The aim was to find the biaxial strain in the (100) plane at which the density of BaCaTiO4 (I4mm) reached 4.902 g/cm³, within 0.008 g/cm³. Calculations with PBEsol in VASP were used to answer this. The workflow allowed runs at -0.8, 0, +0.8 and +1.6 % and at no other settings.

Starting at 0 %, the calculated value was 4.958 g/cm³. At this point the result was too high. It is known that stretching a crystal usually lowers its density. The search therefore moved to +0.8 %, which gave 4.902 g/cm³. With 4.902 g/cm³ at +0.8 %, the target was met. In total, two runs were made.